Finding a crystal with a chosen elastic constant C44 among crystals of space group P4/mmm that contain carbon

The task is to find a crystal with an elastic constant C44 of 63 GPa among 11 crystals of space group P4/mmm that contain carbon. A result within 5 GPa counts. We run PET-MAD-S 1.6 in UPET, one candidate at a time. We already know the formation energy of every candidate from earlier calculations. Here they are.

```
candidate  formation energy (eV/atom)
HfNbC2                          −0.91
NbVC2                           −0.57
Lu6ZnInC2                       −0.60
K4Cd2CS2                        −0.11
In2CN                            0.76
Lu6ZnPbC2                       −0.60
ZrHfCN                          −1.57
Rb4Cd2CS2                       −0.03
ZrNbC2                          −0.85
HfMoC2                          −0.49
TiNbC2                          −0.90
```

For crystals of space group P4/mmm that contain carbon, past results show a trend. When the formation energy is higher, the elastic constant C44 is mostly lower. We let this guide the search. We begin with Rb4Cd2CS2. Its calculated elastic constant C44 is 3 GPa. To bring the value up, the next candidate has a lower formation energy: Lu6ZnPbC2 (−0.60 eV/atom). The result is 61 GPa. That is our crystal. In total we made two runs.